# The pressure at which AlIn2SbAs2 (P3m1) reaches a target volume per atom

The question here is which pressure gives AlIn2SbAs2 (P3m1) a volume per atom of 26.2 Å³, to within 0.1 Å³. Calculations with LDA, run in GPAW 26.7.0, are used to answer it. Calculations are available only at the following settings: 0, 1, 2 and 3 GPa.

Run 1 is made at 1 GPa. It gives 27.0 Å³. So far the result is too high. It is known that pressure lowers the volume per atom. The search therefore continues with 3 GPa, and the calculation returns 26.2 Å³. The deviation from the target is now within the tolerance. The search therefore ends after two runs.